At which biaxial strain in the (110) plane does KNaNbSbO6 (F-43m) have a band gap of 2.07 eV, to within 0.05 eV? Calculations with PBEsol in GPAW are used to answer this. The crystal structures used here had been relaxed beforehand with PBE. At present, the calculations can be carried out at -1.5, 0, +1.5 and +3 % only.

At +3 %, the first result is 1.73 eV. Too low at the extreme setting means the remaining settings are all on one side. The next run uses 0 % and returns 2.23 eV.

Following a linear estimate from the last two results, the target lies near +1.0 %, so the next run is at +1.5 %. It gives 1.98 eV. Neither 0 % nor +1.5 % is close enough, although these neighbouring settings give results on either side of 2.07 eV. Of the two, +1.5 % is closer, at 1.98 eV. A linear estimate between them reaches the target at roughly +1.0 %.